Searching crystals that contain yttrium for a given shortest interatomic distance

Using the unnamed code with PBEsol, the shortest interatomic distance is calculated for one of 11 crystals that contain yttrium after another, until one comes within 0.04 Å of 2.67 Å. Below is the mean atomic mass of each candidate, known beforehand.

| candidate | structure | mean atomic mass (u) |
|---|---|---|
| YMn6Sn6 | P6/mmm | 87 |
| Y2S3 | tetradymite | 55 |
| YN | rock salt | 51 |
| YAs | zinc blende | 82 |
| YCo3B2 | P6/mmm | 48 |
| YB2C2 | P4_2/mmc | 27 |
| YP | zinc blende | 60 |
| YRu3Si2 | P6/mmm | 75 |
| YWN3 | R3c | 63 |
| YOF | R-3m | 41 |
| YAs | rock salt | 82 |

Among crystals that contain yttrium, a higher mean atomic mass has mostly gone with a larger shortest interatomic distance in earlier results. That is a useful guide for picking the next candidate.

1. A first calculation for YWN3 yields a shortest interatomic distance of 1.89 Å.
2. That is too low, so the next candidate has a higher mean atomic mass: YMn6Sn6, with 87 u. It gives 2.69 Å.

That is close enough to 2.67 Å, which makes this the crystal the search was after.